For MgZnO2 (R-3m), the aim is a mean nearest-neighbour distance of 2.120 Å, within 0.003 Å. The question is what biaxial strain in the (0001) plane gets there, and optB88-vdW calculations in SIESTA answer it. The calculations can only be run at a fixed set of settings: -2.4, -1.2, 0, +1.2 and +2.4 %.

Starting at 0 %, the calculation gives 2.134 Å. The result so far is too high, and physics points the way: stretching a crystal usually moves its atoms apart. Moving accordingly to -1.2 % gives 2.120 Å. That is within the tolerance, so the search ends after two runs.